## Searching among crystals that contain germanium for a wanted minimum direct gap

Using PBE in GPAW 26.7.0, we calculate the minimum direct gap of one candidate at a time, looking among 11 crystals that contain germanium for one that gives 0.661 eV within 0.070 eV.

Before starting, it helps to list what we already know: the mean atomic mass of every candidate.

```
candidate         mean atomic mass (u)
Ge4SnTe5 (Cm)                   104.72
ZrTi2GeO8 (Imm2)                 32.30
ZrHfSiGeS8 (I-4)                 52.24
GeTeO4 (Cmmm)                    44.04
Si7Ge8Sn (P-4m2)                 56.02
GeO2 (I-4m2)                     34.88
MgGeO3 (I4/mcm)                  28.99
Zn2GeO4 (I-42m)                  38.20
Zn5GeO6 (P3m1)                   41.29
SiGe4SnN8 (C2/m)                 39.24
Ti3GeO8 (P-4m2)                  28.69
```

Among crystals that contain germanium, earlier results show that the minimum direct gap is mostly smaller when the mean atomic mass is higher. This guides our choice of candidate.

First up is MgGeO3, for which we obtain 2.139 eV. The result is above the target. Following the rule of thumb, we move to a higher mean atomic mass and choose Si7Ge8Sn (56.02 u), which gives 0.350 eV. From a linear estimate through the last two points, the target lay near a mean atomic mass of 51.32 u. The nearest candidate left was ZrHfSiGeS8, with 52.24 u. Its result was 0.698 eV. This lies within the tolerance, so the search ends with this crystal.